Using LDA in GPAW, we look for the pressure that brings the density of KLaZr2O6 (I-42m) to 5.74 g/cm³, within 0.01 g/cm³. The answer has to come from a fixed set of settings, because runs are possible only at 0, 1.5, 3 and 4.5 GPa.

At 1.5 GPa, our first run yields 5.78 g/cm³.

The value so far is too high. Since pressure raises the density, we move to 0 GPa, which gives 5.74 g/cm³.

We stop here: 0 GPa gives 5.74 g/cm³, close enough to 5.74 g/cm³, and the search takes two runs.